At which pressure does the minimum direct gap of SrO (rock salt) reach 3.39 eV, within 0.01 eV? Calculations with PBE in SIESTA can answer this. Runs were possible at a fixed set of settings only. These were 0, 2, 4, 6 and 8 GPa.

At 4 GPa, the calculation gives 3.36 eV.

That is too low. One run does not show which way to go, so we try 0 GPa. It gives 3.41 eV.

A linear estimate from the last two results points to about 1.6 GPa. We run the closest setting, 2 GPa, and get 3.39 eV.

The value is within the tolerance. No further runs are needed.